Screening of crystals that contain germanium for a target mean nearest-neighbour distance

This section searches 11 crystals that contain germanium for a mean nearest-neighbour distance of 1.8081 Å within 0.0300 Å, calculating one candidate at a time with CHGNet 0.3.0 in the chgnet package.

The mean atomic mass of each candidate is already known and is listed in the following table.

| candidate | mean atomic mass (u) |
|---|---|
| Si3Ge5 (Amm2) | 55.9 |
| SiGe3O8 (C2/m) | 31.2 |
| Ge7Sn (Cm) | 78.4 |
| ZnGeP2 (I-42d) | 50.0 |
| TiGeO4 (Cmmm) | 30.7 |
| WSiGe (I4mm) | 94.9 |
| Si7Ge (R3m) | 33.7 |
| Ta3SiGe5 (C2) | 103.8 |
| Si2GeO6 (C2) | 25.0 |
| SiGeO4 (Cmmm) | 27.5 |
| Si2Ge3SnN8 (Pm) | 36.1 |

Within crystals that contain germanium, those with a higher mean atomic mass have in earlier results mostly shown a larger mean nearest-neighbour distance. The next candidate is chosen with this in mind.

1. The first calculation, for Ge7Sn, yields a mean nearest-neighbour distance of 2.5185 Å.
2. This is too high, so a crystal with a lower mean atomic mass is taken next: Si2GeO6, with a mean atomic mass of 25.0 u. It gives 1.6432 Å.
3. By a linear estimate, the target corresponds to a mean atomic mass of about 35.1 u. The candidate nearest to this, Si2Ge3SnN8 at 36.1 u, yields 1.8193 Å.

The crystal thus meets the target of 1.8081 Å, and no further candidate is examined.